Screening crystals of space group I-42m for a target minimum direct gap

We search 12 crystals of space group I-42m for a minimum direct gap of 1.10 eV, within 0.20 eV, with one HSE06 calculation in the unnamed plane-wave code per candidate. All crystal structures were relaxed beforehand with r2SCAN. For all candidates, the mean atomic mass is known beforehand and listed below.

```
candidate,mean atomic mass (u)
MgCu2SiS4,38.47
CdAg2SnTe4,119.66
LaLuGa2O6,54.93
ZrZnCu2Se4,74.95
Mg2AlAgSe4,62.42
CaBe3O4,16.39
Li3PS4,22.50
HfZnGa2N4,54.92
LaLuAl2O6,46.38
ZnGa2SnN4,47.45
Mg2GaAgSe4,67.76
Zn2AlAgSe4,72.69
```

For crystals of space group I-42m, earlier results indicate that the minimum direct gap is mostly smaller where the mean atomic mass is higher. This guides the choice.

For the first candidate, Mg2AlAgSe4, the minimum direct gap is 2.91 eV.

The value exceeds the target, so Zn2AlAgSe4, with a higher mean atomic mass of 72.69 u, comes next and gives 2.22 eV.

This is too high, so a crystal with a higher mean atomic mass follows: ZrZnCu2Se4 (74.95 u), which gives 1.80 eV.

Too high. The next candidate has a higher mean atomic mass: CdAg2SnTe4, at 119.66 u, gives 0.57 eV.

Based on the results so far and the search rule, the wanted crystal should have a mean atomic mass between 74.95 u and 119.66 u, but none of the untried candidates falls in this range. The closest result was that of CdAg2SnTe4, 0.57 eV.